Strain along the line at right angles to a shortest lattice vector under uniaxial stress and the band gap of ZrSnS4 (single layer)

We seek the strain along the line at right angles to a shortest lattice vector under uniaxial stress that brings the band gap of ZrSnS4 (single layer) to 1.01 eV, within 0.01 eV, using HSE06@PBE calculations in GPAW. Structures: relaxed with PBEsol before these calculations. Given: calculations can be carried out at 0, +0.75, +1.5 and +3 % and at no intermediate or further setting.

Run 1 (0 %): 1.13 eV. Since the first run already sat at an end of the range and came out too high, every remaining candidate lies on one side of it. Next: +1.5 %. Result: 1.07 eV.

By a straight line through the last two points, the target lies at about +3.00 %. Next run at +3 %, the nearest possible setting, gives 1.02 eV. This is close enough to the target, and the search ends here after three runs.